**Selecting from crystals that contain iodine by effective hole mass**

We look among 11 crystals that contain iodine for one with an effective hole mass of 1.3 mₑ, within 0.1 mₑ. The effective hole mass is calculated for one candidate at a time, with r2SCAN in VASP. The band gap of the candidates, from earlier calculations, is listed below.

```
candidate              band gap (eV)
CsSnICl2 (P4/mmm)                0.5
CsSnIBrCl (Pmmm)                 0.5
InPbI3 (Cmcm)                    2.2
Cs2HI (P4/mbm)                   3.3
CdAg2I4 (I-42m)                  2.2
Li6I3N (P-3m1)                   2.5
CsPbI2Br (P4/mmm)                1.7
Sr2ICl3 (P-6m2)                  3.5
CdCuAgI4 (I-4)                   1.8
Cs2AgBiI2Br4 (I4/mmm)            1.3
KI (rock salt)                   4.6
```

Earlier results for crystals that contain iodine show that a larger band gap mostly goes with a larger effective hole mass. This guides the choice.

First, InPbI3: the effective hole mass is 1.1 mₑ.

Below the target, the search moves to a larger band gap and takes Li6I3N (2.5 eV). This gives 1.2 mₑ.

This crystal is the one sought, and the search stops.